Finding the biaxial strain in its plane that gives Sn3PbSe2S2 (single layer) a wanted mean nearest-neighbour distance

We want to find the biaxial strain in its plane at which the mean nearest-neighbour distance of Sn3PbSe2S2 (single layer) reaches 2.6826 Å, within 0.0010 Å. To answer this, we run calculations with SevenNet-l3i5 in SevenNet. Our runs are limited to the settings -1.5, -0.75, 0, +0.75 and +1.5 %.

We begin with a run at 0 %, which gives 2.6881 Å. Because the result is too high and one run gives no direction, we add a run at -1.5 %, which yields 2.6968 Å. We fit a straight line to the last two runs and find the target at roughly +0.95 %. Running at +0.75 %, the nearest available setting, gives 2.6821 Å. Since the value is within the tolerance, the search ends.

Here are all the runs described above, listed from first to last:

| strain (%) | mean nearest-neighbour distance (Å) |
|---|---|
| 0 | 2.6881 |
| -1.5 | 2.6968 |
| 0.75 | 2.6821 |